**Finding a target formation energy among crystals that contain tungsten**

This search goes through 10 crystals that contain tungsten to find one with a formation energy of −2.26 eV/atom within 0.09 eV/atom. Candidates are calculated one by one using PBEsol in GPAW. We start from the mean nearest-neighbour distance of each candidate, which earlier calculations provide. The table shows the values.

```
candidate   structure  mean nearest-neighbour distance (Å)
Nb3Al2W3C4       P3m1                               2.2550
ZrW3Si5            Cm                               2.5635
HfW2GeO8         Immm                               1.9502
Al5RhW2        P4/mmm                               2.6936
Re2W5            C2/m                               2.6822
Ta3Nb3W2         Pmmm                               2.7965
WMo7             P2/m                               2.7094
TaVWC2            R3m                               2.1068
NbWO4            Cmmm                               1.9886
Cr2WB3           C2/m                               1.9784
```

The choice is guided by what earlier results show for crystals that contain tungsten: where the mean nearest-neighbour distance is larger, the formation energy is mostly higher as well.

Our first candidate, WMo7, gives a formation energy of 0.00 eV/atom. The value is above the target, so we go to a smaller mean nearest-neighbour distance. HfW2GeO8, with 1.9502 Å, gives −2.19 eV/atom. Its value is close enough to −2.26 eV/atom, which makes it the crystal we wanted. The search took two runs.